Matching a wanted surface energy among films with (11-20) faces

Which of 10 films with (11-20) faces has a surface energy of 0.57 J/m², within 0.10 J/m²? To answer this, the candidates are calculated one at a time with PET-MAD-S 1.6 in UPET 0.3.1. Below, the mean nearest-neighbour distance of each candidate is given. All values stem from earlier calculations.

```
candidate        crystal structure   film  mean nearest-neighbour distance (Å)
NaYF4(11-20)                  R-3m  7.9 Å                                 2.20
Hg2TeSe(11-20)                 R3m  9.0 Å                                 2.67
Nb2BP(11-20)              P6_3/mmc  5.0 Å                                 2.29
AlAgTe2(11-20)                P3m1  8.8 Å                                 2.62
AlInSbAs(11-20)                R3m  7.8 Å                                 2.62
PdPtTe2(11-20)                 R3m  4.0 Å                                 2.55
Ti2InC(11-20)             P6_3/mmc  6.2 Å                                 2.26
HfWN2(11-20)                 P-6m2  4.4 Å                                 2.10
GaInTe2(11-20)                R-3m  6.3 Å                                 2.82
Li2SnN2(11-20)               P-3m1  6.5 Å                                 2.03
```

Earlier work on films with (11-20) faces gives a rule. A larger mean nearest-neighbour distance mostly means a lower surface energy. The search follows this rule. The first calculation is for Ti2InC(11-20). Its surface energy is 2.32 J/m². This is too high. So the next candidate should have a larger mean nearest-neighbour distance. It is Hg2TeSe(11-20), with a mean nearest-neighbour distance of 2.67 Å. It gives 0.17 J/m². This is too low. So the next candidate should have a smaller mean nearest-neighbour distance. It is PdPtTe2(11-20), with a mean nearest-neighbour distance of 2.55 Å. It gives 0.57 J/m². This crystal is the one sought. The search took three runs.